Selection among crystals that contain hafnium by formation energy

Calculations with r2SCAN in VASP are carried out on 15 crystals that contain hafnium, one at a time, to find one with a formation energy of -0.5650 eV/atom, within 0.1000 eV/atom. The following table gives the mean nearest-neighbour distance of each candidate, taken from previous calculations.

| candidate | structure | mean nearest-neighbour distance (Å) |
|---|---|---|
| HfSi2Ge4SnO16 | Cm | 1.8617 |
| ZrHf5C6 | C2/m | 2.3157 |
| HfNb3O8 | Pmmm | 2.0306 |
| Ba3HfSn2O9 | P4/mmm | 2.2374 |
| Hf2Rh | I4/mcm | 2.7620 |
| Zr2HfMoC2N2 | Pm | 2.2449 |
| Hf2AlC | Imm2 | 2.2619 |
| Sr2ZrHfO6 | Fm-3m | 2.2282 |
| Hf2NbO6 | P-3m1 | 2.1679 |
| HfBe2 | P6/mmm | 2.3523 |
| Zr3HfC4 | C2/m | 2.3372 |
| ZrHfN2 | P4/nmm | 2.2414 |
| Zr3HfSe8 | P-43m | 2.6676 |
| ZrHfSO | P3m1 | 2.4306 |
| HfMnIrGe | F-43m | 2.6654 |

The selection of candidates is guided by earlier results for crystals that contain hafnium, in which a larger mean nearest-neighbour distance mostly goes with a higher formation energy. Hf2NbO6 is taken as the first candidate. The calculated formation energy is -3.4083 eV/atom. As the result is too low, a candidate with a larger mean nearest-neighbour distance is taken next. For Hf2Rh (2.7620 Å), the calculation gives -0.6130 eV/atom. This crystal meets the criterion, and no further candidates need to be examined.